Finding the biaxial strain in the (010) plane at which TiO2 (Pbcn) reaches a given mean nearest-neighbour distance

At which biaxial strain in the (010) plane does the mean nearest-neighbour distance of TiO2 (Pbcn) come to 1.892 Å, to within 0.002 Å? We answer this question with PET-MAD-S 1.6 calculations in UPET 0.3.1. The admissible settings for a run are -3, -1.5, 0, +1.5 and +3 %. No other values can be treated.

We begin at 0 %, which yields 1.867 Å. Because stretching a crystal usually moves its atoms apart, a result that is too low tells us on which side of the current setting to look. The next run uses +3 % and yields 1.893 Å. The result therefore meets the target within the tolerance. In total, two runs were needed. An interpolation between the runs places the exact value 1.892 Å at roughly +2.88 %.